Picking a crystal from crystals that contain bismuth by its minimum direct gap

Which of these 10 crystals that contain bismuth has a minimum direct gap of 1.11 eV, within 0.10 eV? I calculated the minimum direct gap with r2SCAN in the unnamed code, one candidate at a time. I used structures that had already been relaxed with PBE.

The table below lists the mean atomic mass of each candidate, which was already known.

```
candidate      structure  mean atomic mass (u)
Li7BiO6               R3                    25
TaBi2PO8              Cm                    63
Y2Ni2BiSb            R3m                   104
Ge2Bi2Te5             Cm                   133
Bi2Sb2Te5Se           Cm                   138
Cs4TaBiCl12         R-3m                    75
AlBiO3               R3c                    57
Cs4NbBiCl12         R-3m                    70
K6BiSb             P-6m2                    71
GeSnBi2Sb2Te8         P2                   134
```

Earlier results for crystals that contain bismuth show that those with a higher mean atomic mass mostly have a smaller minimum direct gap. I used this to guide the choice.

I started with TaBi2PO8, which gives 3.55 eV. Since the result is above the target, I picked Bi2Sb2Te5Se, with a higher mean atomic mass of 138 u. Its result is 0.64 eV. Linear estimate: mean atomic mass of about 126 u. Nearest candidate left: Ge2Bi2Te5 (133 u), result 0.44 eV. The result for Ge2Bi2Te5 moved away from the target, against the rule of thumb, so mean atomic mass is not all that counts. I continued the search. To bring the value up I chose Cs4TaBiCl12, with a lower mean atomic mass (75 u). It gives 1.36 eV. Drawing a straight line through the last two results points to a mean atomic mass near 91 u. I ran Y2Ni2BiSb, with 104 u, and got 1.13 eV. This crystal fits the target within the tolerance, and I stopped the search after five runs.